Finding the biaxial strain in the (0001) plane for a target minimum direct gap in Si5SnC6 (P3m1)

At which biaxial strain in the (0001) plane does the minimum direct gap of Si5SnC6 (P3m1) come to 2.38 eV, within 0.02 eV? This is answered with calculations in VASP 6.6.1, using PBE. The available settings are limited to -2.4, -1.6, -0.8 and 0 %.

We begin with a run at 0 %. This gives 2.43 eV. With the starting setting at the edge of what is available and its result above the target, the search can only proceed in one direction. It moves to −1.6 %, where the calculation returns 2.19 eV. Since the target lies between the results at −1.6 % and 0 %, the search moves to −0.8 %. This gives 2.37 eV. This is within the tolerance of the target. The search stops here.